### Which biaxial strain in the (0001) plane gives Cd4TeSe2S (P3m1) the volume per atom we want

You want to know what biaxial strain in the (0001) plane brings the volume per atom of Cd4TeSe2S (P3m1) to 29.0 Å³, give or take 0.1 Å³. I find out with PBEsol in GPAW. The available runs cover -3, -1.5, 0, +1.5 and +3 %, with nothing in between.

Starting at 0 %, I get a value of 28.5 Å³. At this point the result is too low, and stretching a crystal usually gives it more volume. That points to +1.5 %, and the run there gives 29.0 Å³. This meets the target 29.0 Å³ within the tolerance, so no further runs are needed.